# The volume per atom of Si3Ge4Sn (Amm2) as a function of biaxial strain in the (010) plane

This section determines the biaxial strain in the (010) plane at which Si3Ge4Sn (Amm2) attains a volume per atom of 24.496 Å³, within 0.070 Å³, using GFN1-xTB calculations carried out in tblite 0.8.0. Calculations are available at -2.4, -1.2, 0, +1.2 and +2.4 % and at no other settings.

At 0 %, the starting point, the result is 24.132 Å³. So far the result is too low. It is known that stretching a crystal usually gives it more volume, and this points the search toward +1.2 %. The value there is 24.490 Å³. That is close enough to the target of 24.496 Å³, so no further run is needed.